Searching among crystals that contain tin for a wanted Debye temperature

Among 16 crystals that contain tin, one with a Debye temperature of 193.11 K is wanted. Results within 10.00 K count as a match. The Debye temperature comes from WC calculations in SIESTA, done for one candidate after another. The table below lists the mean nearest-neighbour distance of each candidate. These values come from earlier calculations.

| candidate | mean nearest-neighbour distance (Å) |
|---|---|
| Si2SnO6 (C2) | 1.68 |
| MgSnN2 (R-3m) | 2.25 |
| Ti2SnPbO6 (I4mm) | 1.99 |
| LaSn2Pb (P4/mmm) | 3.40 |
| GeSn (P3m1) | 2.65 |
| Sn3Te2S (P-3m1) | 3.04 |
| SnO2 (P4_2/mnm) | 2.08 |
| Ag3Sn (Cu3Au type) | 2.97 |
| BaSnO3 (cubic perovskite) | 2.25 |
| Sn2SeO3 (R-3m) | 2.23 |
| ZnCdSn2Sb4 (I-4) | 2.73 |
| BaTi2SnO6 (Amm2) | 2.02 |
| GeSn (P-3m1) | 2.64 |
| MgSnAs2 (I-42d) | 2.63 |
| LaSnPb2 (P4/mmm) | 3.44 |
| Si5Sn3 (P-43m) | 2.48 |

Earlier results for crystals that contain tin show a trend. Those with a larger mean nearest-neighbour distance mostly have a lower Debye temperature. We use this to guide the choice.

The search begins with LaSnPb2. Its Debye temperature is 174.04 K.

The last result is below the target. So I looked for a smaller mean nearest-neighbour distance. LaSn2Pb has a mean nearest-neighbour distance of 3.40 Å and gives 196.35 K.

The target of 193.11 K is met within the tolerance. The search over crystals took two runs.